Let's search 9 crystals of space group C2/m that contain nitrogen for one whose density comes to 8.53 g/cm³, within 0.10 g/cm³, calculating one candidate at a time with r2SCAN in the unnamed plane-wave code.

Here is the mean atomic mass of each candidate, which is already known:

| candidate | mean atomic mass (u) |
|---|---|
| Nb2VN3 | 46.46 |
| YGa4N5 | 43.78 |
| LuCN | 67.00 |
| YCN | 38.31 |
| Ti3Al2N5 | 26.76 |
| Sc6C5N | 28.65 |
| Sc5AlN6 | 27.98 |
| Y6AlInN8 | 49.21 |
| ZnCd2C3N6 | 34.19 |

Because earlier results for crystals of space group C2/m that contain nitrogen show a higher mean atomic mass mostly paired with a higher density, the mean atomic mass guides which candidate to try. First up is Ti3Al2N5, at 4.91 g/cm³. This undershoots. The search turns to Y6AlInN8, whose mean atomic mass is higher at 49.21 u. The result is 6.01 g/cm³. Below the target. Next is LuCN, whose mean atomic mass is higher at 67.00 u, giving 8.49 g/cm³. So the search is over, since this crystal is the one being looked for.